# Which biaxial strain in the (100) plane gives Mo4Se3S5 (Cm) the band gap we want?

At which biaxial strain in the (100) plane does the band gap of Mo4Se3S5 (Cm) reach 0.699 eV, within 0.007 eV? I answer this with PBE+D3(BJ) calculations in GPAW. Runs are available at -3.6, -2.4, -1.2 and 0 % and at no other setting.

At -2.4 %, the first result is 0.756 eV. Too high, but from one point I do not know which way to move. A second run at -3.6 % gives 0.802 eV. A straight line through the last two runs reaches the target at about -0.9 %. The nearest setting available is -1.2 %, and it gives 0.717 eV. I moved in the right direction but fell short, so the next run is at 0 %, further on. It gives 0.684 eV. The search ends without a match. The target of 0.699 eV lies between the results for -1.2 % and 0 %, which are neighbours, yet both miss the tolerance. I report 0 % as the closest, with 0.684 eV. Interpolating linearly between the two gives about -0.5 %.